The aim is to find the pressure at which the density of Rh (hcp) equals 12.31 g/cm³ to within 0.01 g/cm³. Calculations were performed with r2SCAN in GPAW. Within this data set, the setting takes the values 0, 1.5, 3, 4.5 and 6 GPa only.

The search starts at 3 GPa, with a result of 12.35 g/cm³.

The result is too high. The side of the next step is fixed by the fact that pressure raises the density, and the run at 0 GPa gave 12.22 g/cm³.

Drawing a straight line through the last two points places the target at about 2.1 GPa. The run at 1.5 GPa, the nearest available setting, gives 12.29 g/cm³.

The results at the neighbouring settings 1.5 GPa and 3 GPa enclose the target of 12.31 g/cm³, and both miss it by more than the tolerance. The closest value, 12.29 g/cm³, belongs to 1.5 GPa. Linear interpolation places the target near 2.0 GPa.